# Finding the biaxial strain in its plane at which Mo2Te3S (single layer) reaches a target minimum optical phonon frequency

I looked for the biaxial strain in its plane that brings the minimum optical phonon frequency of Mo2Te3S (single layer) to 78.9 cm⁻¹, within 0.5 cm⁻¹, using PBEsol in VASP and trying one setting after another. The settings open to us are 0, +1.2, +2.4 and +4.8 %, and no other values can be run.

My starting point was 0 %, and the result there was 88.0 cm⁻¹. Because the run at the end of the range already gave too high a value, the remaining candidates all lay on one side of it. Of those, +2.4 % was next, and it gave 83.2 cm⁻¹. From a linear estimate based on the last two runs, the target should lie near +4.5 %, so I went to the nearest available setting, +4.8 %, and got 78.9 cm⁻¹. Since this lies within the tolerance, the search was complete after three runs.